## On the ionisation energy of films with (11-20) faces and the search for a target value

To identify which of 12 films with (11-20) faces has an ionisation energy of 5.77 eV within 0.06 eV, we compute the ionisation energy of individual candidates sequentially with PBEsol in the unnamed plane-wave code.

Earlier calculations provide the band gap for every candidate, as summarised in the following table.

```
candidate         crystal structure                    film  band gap (eV)
Pb5Te3Se2(11-20)               R-3m                   4.5 Å            1.2
Al4SbAsP2(11-20)                R3m                  10.0 Å            0.3
Al5SbAs3P(11-20)                R3m                   4.0 Å            1.8
Ga5As3P2(11-20)                 R3m                   7.9 Å            1.0
AlAuTe2(11-20)                 P3m1                   4.4 Å            1.8
SrBiSbO6(11-20)                P312                  10.9 Å            1.2
GaCuO2(11-20)                  R-3m                   7.4 Å            0.7
Ga4SbAsP2(11-20)                R3m                   4.0 Å            1.5
Al2GaInP4(11-20)                R3m                   3.9 Å            2.0
Al2B3AsN6(11-20)                  –  8 Å, As at the surface            2.5
Zn2BeSe2S(11-20)               P3m1                   3.8 Å            3.1
Al4PN3(11-20)                  P3m1                   4.9 Å            1.4
```

Among films with (11-20) faces, previous calculations indicate that a larger band gap generally accompanies a higher ionisation energy, and the selection is made accordingly.

For the first candidate, Al4PN3(11-20), the calculation yields 5.11 eV. This result is too low, so a crystal with a larger band gap is chosen next: Al2GaInP4(11-20), with a band gap of 2.0 eV. It gives 5.79 eV. With this result, the desired crystal has been found after two runs in total.